Among 13 crystals of space group P2/m, we look for one with a volume per atom of 16.2 Å³, within 0.5 Å³. The volume per atom is calculated for one candidate at a time with MACE-MPA-0 in MACE.

The mean atomic mass needs no new calculation, since it is known for every candidate. Here it is.

```
candidate      mean atomic mass (u)
ZrSi3O8                       25.29
Mg2ZnGeO4                     31.33
Zr2HfNbO8                     48.49
Y6ScAlN8                      44.84
Ti2TaNbMo4                    94.17
BaZrAl4Si2Ge2                 53.79
SrLi8MgB4O12                  15.49
IrRu3O8                       51.95
SrTaZn4Sb4                   101.71
GaCd4AgO6                     60.27
HfPtTe2Se2                   131.12
Al5Ni2Ru3                     55.55
SrCaLi8B4O12                  16.09
```

For crystals of space group P2/m, earlier results suggest a useful rule: where the mean atomic mass is higher, the volume per atom is mostly larger too. This helps decide which candidate to try. We start with Al5Ni2Ru3. Its volume per atom is 13.0 Å³. The result is below the target. Turning to a crystal with a higher mean atomic mass, we pick Ti2TaNbMo4 (94.17 u) and get 16.4 Å³. This is close enough to the target of 16.2 Å³, so this crystal is the one the search was looking for, found after two runs.